The question is at which share of Cd replaced by Be the heat capacity at 300 K of CdTe (zinc blende) reaches 23.82 J/(K·mol of atoms), within 0.20 J/(K·mol of atoms), and PBEsol calculations in VASP are used to find it. Runs are only possible at 0, 25, 75 and 100 %, so the answer has to come from one of those settings.

At 100 %, the first result is 20.65 J/(K·mol of atoms). The first run used the setting at the very end of the range, and its result was too low, so the search continued with the settings on the only side left, beginning with 75 %. It gave 22.07 J/(K·mol of atoms).

From a straight line through the last two runs, the target should be met at around 44 %. The closest setting is 25 %, and it gives 23.70 J/(K·mol of atoms). That is within the tolerance of the target, so the search stops here.

Putting the runs together in the order they were made gives the following table.

| share replaced (%) | isobaric heat capacity at 300 K (J/(K·mol of atoms)) |
|---|---|
| 100 | 20.65 |
| 75 | 22.07 |
| 25 | 23.70 |